# A wanted effective electron mass sought among crystals that contain bismuth

The search concerns 13 crystals that contain bismuth, of which one with an effective electron mass of 0.17 mₑ (within 0.03 mₑ) is wanted. Each effective electron mass is calculated separately with LDA in VASP 6.6.1.

Earlier calculations give the following values of the minimum direct gap for the candidates.

| candidate | structure | minimum direct gap (eV) |
|---|---|---|
| Cs2TlBiF6 | Fm-3m | 2.3 |
| CuBiSO | P4/nmm | 0.7 |
| YGaBiN3 | P3m1 | 0.5 |
| Na2SnBiAsS6 | P3 | 1.4 |
| Ba6Na2BiSbO12 | R-3 | 2.4 |
| TaSn2BiO6 | R-3 | 2.1 |
| AlBiO3 | cubic perovskite | 1.9 |
| Lu2GaBiO6 | P-6m2 | 2.9 |
| VCdBiO6 | P-1 | 0.7 |
| LaSc2BiO6 | P-3m1 | 2.1 |
| Li2SnBiAsS6 | P3 | 1.3 |
| Li2Bi2Se3S | Imm2 | 0.6 |
| Ba2TaBiO6 | I4/m | 2.5 |

Among crystals that contain bismuth, a larger effective electron mass is mostly seen where the minimum direct gap is larger, according to earlier results. This guides the selection.

TaSn2BiO6 is calculated first and yields 1.09 mₑ. The result exceeds the target, and a candidate with a smaller minimum direct gap is therefore chosen, namely YGaBiN3 (0.5 eV). It yields 0.16 mₑ. The target value of 0.17 mₑ is reached with this crystal, after two runs in total.